The task is to find which of 11 crystals that contain indium has a band gap of 0.26 eV, to within 0.04 eV. We work through the candidates one by one. The calculations use PBE in PySCF. The structures used here come from an earlier relaxation with PBEsol. We already know the mean atomic mass for all candidates. The table shows these values.

```
candidate           mean atomic mass (u)
In3Ag6Au5 (P3m1)                  141.18
InMo3Se3 (P6_3/m)                  91.37
Ga2InBN4 (P3m1)                    40.14
InCu (P3m1)                        89.18
AlIn2Sb2P (Imm2)                   88.52
GaInSbAs (Pmm2)                    95.31
InAlSb2 (P3m1)                     96.33
AlGa2InP4 (P-4m2)                  50.64
AlIn2As3 (P3m1)                    80.23
AlIn3 (Cu3Au type)                 92.86
AlIn4AsP4 (R3m)                    68.51
```

For crystals that contain indium, earlier results show that the mean atomic mass and the band gap mostly move in opposite ways. So a higher mean atomic mass points to a smaller band gap. I chose candidates with this in mind.

We start with InCu. The result is 0.00 eV. This is too low. So we pick a crystal with a lower mean atomic mass: AlIn2As3, with 80.23 u. It gives 0.26 eV. This is within the tolerance of the target. So this is the crystal we were looking for.